Selecting crystals of space group P3m1 by effective electron mass

Goal: find, among 12 crystals of space group P3m1, a crystal whose effective electron mass is within 0.01 mₑ of 0.19 mₑ. The effective electron mass of each candidate is calculated separately with PBE in GPAW.

The table below lists the band gap of every candidate, taken from earlier calculations.

```
candidate,band gap (eV)
Cs2ZnCdBr3Cl3,3.31
MgHgSe2,0.33
Ge3TeSeS,0.44
SiGePb2C4,0.35
Zn6Se5S,1.24
Be2CdHgSe4,0.65
Mg2AsCl,1.28
ScAl2BP4,0.83
GaBSbP,0.64
Ba2SO,2.32
Zn3CdS4,1.49
Al2CS,1.66
```

For crystals of space group P3m1, earlier results indicate that the effective electron mass is mostly larger where the band gap is larger. The choice of candidates follows this trend. For Zn6Se5S, the first candidate, the effective electron mass comes out at 0.11 mₑ. Too low. Next is Al2CS, whose band gap is larger at 1.66 eV. Result: 0.39 mₑ. Joining the last two results by a straight line gives a band gap of roughly 1.36 eV. Among those left, Mg2AsCl is nearest at 1.28 eV. It yields 0.19 mₑ. With this result the crystal in question is found, after three runs.